Calculations with optB88-vdW in VASP are used to find the biaxial strain in the (100) plane at which Si2GeO6 (C222) has a band gap of 4.457 eV, within 0.010 eV. Before these calculations, all structures had been relaxed with PBEsol. Only the settings -2, -1, 0, +1 and +2 % are supported for runs.

The search starts at 0 %, where the result is 4.405 eV.
With one result too low and no direction known, the next run goes to +1 %. It gives 4.303 eV.
The last step went the wrong way. The next run is at -1 %, on the other side, and gives 4.456 eV.
With this result inside the tolerance, the workflow finishes after three runs.